**Screening crystals that contain antimony by band gap**

Among 9 crystals that contain antimony, we looked for one with a band gap of 0.31 eV, allowing 0.05 eV, and evaluated the candidates one by one with PBEsol+D3 in GPAW. All structures were relaxed with PBE+D3(BJ) before these calculations. The mean atomic mass, already known for every candidate, is listed below.

```
candidate,mean atomic mass (u)
Bi4Sb4Te5Se6S (Pm),123.3
BiSbTeSe2 (R3m),123.3
SbSeI (Pnma),109.2
Sb2Te3 (R-3m),125.3
In2BiSb (P4mm),140.1
InBi2SbTe6 (Cm),142.0
Sb2TeSeS (R3m),96.4
SbI3Cl3F5 (P1),58.7
Sb8Se5S7 (Pm),79.7
```

Since crystals that contain antimony with a higher mean atomic mass have mostly shown a smaller band gap in earlier results, the candidates are chosen with this in mind. Starting with In2BiSb, we obtain 0.00 eV. Since the result is too low, we chose Bi4Sb4Te5Se6S, whose mean atomic mass is lower at 123.3 u, and obtained 0.31 eV. The target, 0.31 eV, is thus matched within the tolerance, and the search ends with this crystal after two runs.